Let's find which strain along [001] under uniaxial stress brings the uniaxial stress of ZrHfTi2O8 (C222) to −2.12 GPa, within 0.20 GPa. The calculations use PBEsol in VASP 6.6.1. Runs exist for -1.6, -0.8, +0.8 and +1.6 %. Those are the only settings we can pick from.

The first run, at +1.6 %, gives 2.25 GPa.

The current value is too high. It is known that more stretching needs more tensile stress. Following that, the next setting is −0.8 %, with a result of −1.10 GPa.

Using a straight line through the two latest runs, we'd expect the target at about −1.53 %. We run the nearest setting, −1.6 %, and get −2.18 GPa.

That is within the tolerance, so the search ends here, after three runs.

The table below gathers the runs we just walked through, listed in the order they were done.

| strain (%) | uniaxial stress (GPa) |
|---|---|
| 1.6 | 2.25 |
| −0.8 | −1.10 |
| −1.6 | −2.18 |